# Screening of crystals of space group R3m for a target elastic constant C11

To identify a crystal with an elastic constant C11 of 79.8 GPa (tolerance 3.0 GPa) among 14 crystals of space group R3m, PET-MAD-S 1.6+D3(BJ) calculations were run in UPET 0.3.1 for one candidate at a time. The table below gives the volume per atom for each candidate, as obtained in previous calculations.

| candidate | volume per atom (Å³) |
|---|---|
| BaCaNCl | 22.636 |
| NaGaTeS | 28.912 |
| AlGa3In3P7 | 22.266 |
| ScBiTeSe2 | 27.915 |
| SnPbBiP | 37.305 |
| GaBP2 | 15.506 |
| Mg7Se3S4 | 23.834 |
| SnPbAsP | 32.829 |
| Al2SbAs | 25.763 |
| Ga5SbAs4 | 23.609 |
| CdHg4S5 | 25.563 |
| Al3GaBiAs3 | 24.630 |
| InSbTeSe2 | 27.611 |
| InBiTeSe2 | 28.858 |

Earlier results for crystals of space group R3m had shown a tendency for those with a larger volume per atom to have a lower elastic constant C11, and the search made use of this.

A first calculation for NaGaTeS yielded an elastic constant C11 of 49.3 GPa. The next candidate, CdHg4S5, was chosen for its smaller volume per atom of 25.563 Å³, because the previous value was too low. It gave 78.4 GPa. This crystal met the requirement, and the search ended after two runs.